### Matching a target minimum direct gap within a set of crystals that contain sulfur

Calculations with TASK, performed in GPAW for one candidate at a time, are used to find which of 9 crystals that contain sulfur has a minimum direct gap of 3.65 eV to within 0.10 eV. Prior to these calculations, all structures were relaxed with LDA.

As a basis for the selection, the table lists the previously known mean atomic mass of each candidate.

```
candidate  structure  mean atomic mass (u)
ZrHf2TiS8      P-42m                    63
Hg6SeS5         P3m1                   120
Mg6SeS5         P3m1                    32
SiS2           I-42d                    31
GeS2           I-42d                    46
Zn6SeS5         P3m1                    53
Cd6SeS5         P3m1                    76
SnS2           I-42d                    61
Na3PS4       P-42_1c                    29
```

In earlier results for crystals that contain sulfur, the crystals with a higher mean atomic mass mostly have a smaller minimum direct gap. The search makes use of this.

1. The first candidate is Zn6SeS5, with a calculated minimum direct gap of 3.50 eV.
2. This is too low, so a crystal with a lower mean atomic mass is taken next. The choice is GeS2, with a mean atomic mass of 46 u, and it gives 3.58 eV.

This crystal therefore meets the target of 3.65 eV, and the search concludes after two runs.